Which biaxial strain in the (001) plane gives W3MoO12 (P4/mmm) a mean nearest-neighbour distance of 1.9337 Å, to within 0.0010 Å? This is determined by calculations with SevenNet-0 in SevenNet 0.13.0. Only the settings -1, -0.5, 0, +0.5 and +1 % are available for runs.

The first run, at 0 %, gives 1.9254 Å. Because stretching a crystal usually moves its atoms apart, a value that is too low calls for a move toward +1 %. That run gives 1.9337 Å. This matches the target within tolerance. Two runs in total.